**Finding the strain along [100] under uniaxial stress that gives Al13Os4 (C2/m) the wanted transverse strain**

Goal: the strain along [100] under uniaxial stress that brings the transverse strain of Al13Os4 (C2/m) to 0.393 %, within 0.040 %. Each run is a calculation with PET-OMat-S in UPET 0.3.1. The calculations can be set up at -1.5, -0.75, +0.75 and +1.5 %, and at no other settings.

The first run, at −0.75 %, gives 0.195 %.

So far the result is too low. It is known that a crystal that is stretched in one direction usually shrinks across it. That points to −1.5 % as the next setting, and it gives 0.395 %.

This meets the target of 0.393 % within the tolerance, which ends the search.